The search covers 11 crystals that contain sulfur, with the goal of a band gap of 2.704 eV within 0.090 eV. One candidate at a time is calculated with PBEsol+SOC, run in GPAW. All crystals were first relaxed with PBEsol, and the calculations were then performed on the relaxed structures.

The mean atomic mass of each candidate is known beforehand and appears in the table below.

```
candidate	structure	mean atomic mass (u)
MgS	rock salt	28
Cd4SeS3	P3m1	78
SnS	wurtzite	75
SnS	Pnma	75
GeS	R3m	52
Cd2SeS	R-3m	84
BeCd3Se2S2	Cmm2	71
MgZnSeS	P3m1	50
SnS	rock salt	75
CaMg2CdS4	Cm	41
ZnS	P6_3/mmc	49
```

Previous work on crystals that contain sulfur indicates that a higher mean atomic mass usually accompanies a smaller band gap. This relation helps decide which candidate to try next.

1. We begin with Cd2SeS, for which the calculation gives 0.000 eV.
2. The result lies below the target, so the next choice is MgS, with a lower mean atomic mass of 28 u. This gives 2.707 eV.

This is the crystal the search was looking for, so no further candidates need to be checked.